To find the thickness of a film with (110) faces that brings the maximum atomic spin moment of CoSi (CsCl type) to 0.532 μB, within a tolerance of 0.020 μB, a sequence of PBEsol calculations was run with GPAW 26.7.0. Calculations are available only at 5.8, 7.8, 9.7 and 11.7 Å, so the answer has to be drawn from these settings.

The first run, at 5.8 Å, gives 0.187 μB. A value that is too low at the very end of the range leaves only the settings on one side to be tried, and the search accordingly moved to 9.7 Å, where the result was 0.523 μB. Since this meets the target of 0.532 μB within the tolerance, the search ended here, having required two runs in all.